We look for the pressure that brings the density of states near the Fermi level of InNi2Sb (P2_1) to 0.386 states/eV per atom, allowing a tolerance of 0.004 states/eV per atom. The calculations use r2SCAN in VASP. The crystal structures had been relaxed beforehand with a different method, PBEsol. Calculations are available only at 0, 3, 6, 9 and 12 GPa, so the answer has to be one of these settings.

The first run, at 12 GPa, gives 0.375 states/eV per atom. Too low at the outermost setting: the remaining candidates all lie on one side. Moving to 6 GPa, we obtain 0.401 states/eV per atom. From a straight line through the two latest points, the target should lie at roughly 9.5 GPa. A run at 9 GPa, the nearest setting to this, yields 0.388 states/eV per atom. This is within the tolerance, so the search ends here.